This report tracks a search: we vary the pressure for InSbAsP (R3m) until its density reaches 4.842 g/cm³ within 0.020 g/cm³, calculating with rev-vdW-DF2 in VASP 6.6.1. At present the workflow accepts just the settings 0, 1, 2 and 4 GPa.

We start at 0 GPa and get 4.689 g/cm³.

The last run leaves the value too low. It is known that pressure raises the density. Accordingly, the next run takes 1 GPa, giving 4.829 g/cm³. This is within the tolerance, so the search ends.